For Si (I-43m), the strain along [001] under uniaxial stress is varied until the calculated minimum direct gap equals 1.933 eV within 0.010 eV. All runs use HSE06@PBE in GPAW 26.7.0. The calculations were performed on structures that had been relaxed beforehand with PBE. Only the following settings can be evaluated: 0, +1.2, +2.4 and +3.6 %.

The search begins at 0 %, which gives 2.005 eV. With the first run at the limit of the range giving too high a value, the remaining settings all lie on one side of it. Of these, +1.2 % is taken next. The result is 1.939 eV. This meets the tolerance, and the search is complete after two runs.